This section follows a search for the biaxial strain in the (10-10) plane that gives AlGa2InO6 (P-3m1) a band gap of 2.494 eV, within 0.010 eV, the band gap being calculated with r2SCAN in GPAW 26.7.0. The geometries on which these values rest were obtained earlier by relaxation with PBE. Runs are possible at no settings other than -1.5, -0.75, 0, +0.75 and +1.5 %, so the question can be answered only to within the spacing of this set.

Starting at 0 %, one obtains 2.562 eV. The value so far lies above the target, but one run alone does not reveal the direction in which to move, so a second is made at -0.75 %, giving 2.618 eV. A linear estimate from the last two results places the target at about +0.91 %, so the next run is made at +0.75 %, the closest setting available, and gives 2.490 eV. The result falls within the tolerance of the target, and the search is complete after three runs.